The question here is at which strain along [001] under uniaxial stress the volume per atom of Ta3NbRu4 (I4/mmm) reaches 16.176 Å³, within 0.010 Å³. I answer it with calculations using PBE in VASP. Runs are possible only at the following settings: 0, +1.2, +2.4 and +3.6 %.

At +1.2 % the result is 16.110 Å³. The value so far is too low. Since stretching a crystal usually gives it more volume, the next run moves to +3.6 %, which gives 16.245 Å³. A straight line through the last two runs reaches the target at about +2.4 %. The nearest available setting is +2.4 %, which gives 16.171 Å³. That is close enough to the target of 16.176 Å³, and the search stops after three runs.

Below is the full list of these runs, in the order in which they were run.

```
strain (%),volume per atom (Å³)
1.2,16.110
3.6,16.245
2.4,16.171
```